For Ru (fcc), I searched for the share of Ru replaced by Fe that gives a volume per atom of 13.0 Å³, within 0.2 Å³. The runs used PET-OMat-S in UPET 0.3.1. I can only run it at 0, 25, 50, 75 and 100 %.

At 50 %, the first result is 12.2 Å³. The result falls short of the target. One run can't tell me which way to move, so I tried 25 % as well. It came out at 13.1 Å³. That is close enough to the target of 13.0 Å³, and I stopped there.